At which pressure would the mean nearest-neighbour distance of Zr2TiPb3O9 (Cmmm) come to 2.0770 Å, within 0.0010 Å? We answered this with r2SCAN+rVV10 runs in VASP 6.6.1. The available runs covered 0, 3, 6 and 12 GPa and no other settings.

The search began at 0 GPa, with a result of 2.1064 Å. So far the value had been too high. As pressure usually brings the atoms closer together, the search continued at 3 GPa, where the result was 2.0988 Å. A straight line through the last two runs reached the target at about 11.6 GPa. The nearest available setting was 12 GPa, which gave 2.0776 Å. It was within the tolerance, so the search stopped there.